# Tuning the density of BaSeO4 (F-43m) by pressure

The target is a density of 4.85 g/cm³ for BaSeO4 (F-43m), with an accepted deviation of 0.03 g/cm³. The required pressure is found from a series of PBEsol calculations in Quantum ESPRESSO. No setting other than 0, 2.5, 5, 7.5 and 10 GPa can be used in a run.

The first run is made at 0 GPa and gives 4.30 g/cm³. The value obtained so far is too low. Since pressure raises the density, the next run is made with 2.5 GPa, which gives 4.52 g/cm³.

The direction of the last step was correct, but its size was too small. A further step to 5 GPa gives 4.69 g/cm³. From a linear estimate based on the last two results, the target is expected near 7.4 GPa. The closest setting that can be used is 7.5 GPa, where 4.84 g/cm³ is obtained. This result is accepted as within the tolerance, and the search is concluded.